**Which of the crystals of space group Pm has the wanted net spin moment per atom**

I searched 8 crystals of space group Pm for a net spin moment per atom of 1.11 μB, allowing 0.01 μB either way, calculating one candidate at a time with PBEsol in the unnamed plane-wave code. Here are the candidates with their density of states at the Fermi level, as found in earlier calculations:

```json
[
  {"candidate": "CdCo3O4", "DOS at the Fermi level (states/eV per atom)": 0.8},
  {"candidate": "FeNi3B4", "DOS at the Fermi level (states/eV per atom)": 0.4},
  {"candidate": "FeCo3B4", "DOS at the Fermi level (states/eV per atom)": 0.4},
  {"candidate": "Ba2VSbO6", "DOS at the Fermi level (states/eV per atom)": 0.2},
  {"candidate": "FePt3B4", "DOS at the Fermi level (states/eV per atom)": 0.4},
  {"candidate": "FePd3B4", "DOS at the Fermi level (states/eV per atom)": 0.4},
  {"candidate": "V2Pd3PtGe2", "DOS at the Fermi level (states/eV per atom)": 0.8},
  {"candidate": "Ba2VBiO6", "DOS at the Fermi level (states/eV per atom)": 0.2}
]
```

In my earlier results for crystals of space group Pm, those with a higher density of states at the Fermi level mostly also have a larger net spin moment per atom. I used this to guide the choice, but only within crystals of space group Pm.

The first candidate was FePt3B4. Its net spin moment per atom came out as 0.09 μB. The value lies below the target, so I went on to CdCo3O4, whose density of states at the Fermi level is higher (0.8 states/eV per atom). It gave 1.11 μB. CdCo3O4 gives 1.11 μB, close enough to 1.11 μB. In total I needed two runs.